Among 14 crystals of two elements, we searched for one with a maximum zone-centre phonon frequency without LO shift of 501.0 cm⁻¹ to within 30.0 cm⁻¹. Each candidate was calculated in turn with HSE12s as implemented in the unnamed code. The table below gives the known mean atomic mass for each candidate.

```
candidate,mean atomic mass (u)
VO2 (P4_2/mnm),27.65
CoMo (CsCl type),77.44
GeO2 (rutile),34.88
TiAl3 (Cu3Au type),32.20
InMo3 (P4/mmm),100.67
RuO2 (rutile),44.36
GaCu7 (Fm-3m),64.32
VO2 (rutile),27.65
Ta3In (P4/mmm),164.42
Au7Sn (Fm-3m),187.19
TiNi3 (Cu3Au type),55.99
Hf2Ni (I4/mcm),138.56
RuS2 (rutile),55.06
Pt7Sn (Fm-3m),185.53
```

For crystals of two elements, earlier results indicate that the maximum zone-centre phonon frequency without LO shift is mostly lower where the mean atomic mass is higher. The choice of candidates follows this trend. RuO2 was calculated first and gave a maximum zone-centre phonon frequency without LO shift of 753.6 cm⁻¹. The value was too high. The next candidate, CoMo, has a higher mean atomic mass of 77.44 u, and it gave 271.5 cm⁻¹. A straight line through the last two results puts the target at a mean atomic mass of about 61.69 u. Of the remaining candidates, GaCu7 comes nearest, at 64.32 u, and it gave 226.7 cm⁻¹. With GaCu7, the result moved away from the target. This shows that the mean atomic mass is not the whole story. To raise the result, the next candidate needed a lower mean atomic mass. RuS2, with 55.06 u, gave 493.6 cm⁻¹. After four runs, RuS2 gave 493.6 cm⁻¹, which meets the target of 501.0 cm⁻¹.